Which pressure brings the lattice parameter a of W3Mo5N8 (P-6m2) to 2.8314 Å, within 0.0010 Å? The answer is sought with PBEsol in VASP. Calculations are available only at the following settings: 0, 2, 4 and 8 GPa.

The first run, at 0 GPa, gives 2.8336 Å.
The value so far is too high. Since pressure usually shortens the lattice parameters, the next run moves to 2 GPa, which gives 2.8284 Å.
No available setting reaches the tolerance. The results for 0 GPa and 2 GPa, which are neighbours, lie on either side of the target of 2.8314 Å. Choosing the closer one gives 0 GPa with 2.8336 Å. On a straight line between them the target lies at about 0.8 GPa.